The aim is to find the strain along [001] under uniaxial stress that brings the band gap of LiF (rock salt) to 9.161 eV, within 0.005 eV. We answer this with PBEsol in Quantum ESPRESSO. The available settings are limited to -1, -0.5, 0, +0.5 and +1 %.

The search begins at 0 %, which gives 9.126 eV. The value falls short of the target. To find the direction, we run a second calculation at +0.5 %, which gives 9.095 eV. The last two runs define a straight line that meets the target at about -0.56 %. We therefore calculate at -0.5 %, the nearest option, which gives 9.143 eV. A linear estimate from the last two runs places the target near -0.87 %. We run the closest available setting, -1 %, and obtain 9.158 eV. The search therefore ends after four runs, since the result falls within the tolerance.

We summarize all of these runs in the table below, listed in the order in which they ran.

```
strain (%)  band gap (eV)
0                   9.126
0.5                 9.095
-0.5                9.143
-1                  9.158
```